# Screening crystals that contain tantalum for a specified Young's modulus

Candidates: 10 crystals that contain tantalum. Target: a Young's modulus of 51 GPa, within 8 GPa. Method SevenNet-0, code SevenNet, one candidate per run. The volume per atom of each candidate is known from previous calculations:

\begin{tabular}{lrr}
\hline
candidate & structure & volume per atom (Å³) \\
\hline
TiTaNbAl9 & Cm & 15.99 \\
Ta2NbVC2 & P3m1 & 13.53 \\
Ta2Nb3C2N3 & Amm2 & 11.34 \\
Sr3Hf2TaO9 & P-3m1 & 13.96 \\
TiTaCo6 & P4/mmm & 11.82 \\
Ba2ScTaO6 & P4/mmm & 14.44 \\
TaWMoN3 & P3m1 & 10.58 \\
Sr4TaRhO8 & C2/m & 14.67 \\
TaSi3C4 & P3m1 & 11.29 \\
CsLiTa2O6 & Pmm2 & 19.21 \\
\hline
\end{tabular}

In earlier results for crystals that contain tantalum, the Young's modulus is mostly lower when the volume per atom is larger. This is used to choose the next candidate.

For TaWMoN3, the first candidate, the Young's modulus comes out as 274 GPa.

Too high. The next choice is TiTaNbAl9, whose volume per atom is larger at 15.99 Å³. It yields 74 GPa.

Since the value is above the target, a candidate with a larger volume per atom follows: CsLiTa2O6, at 19.21 Å³. Result: 56 GPa.

The target value 51 GPa is met by this crystal, and the search stops.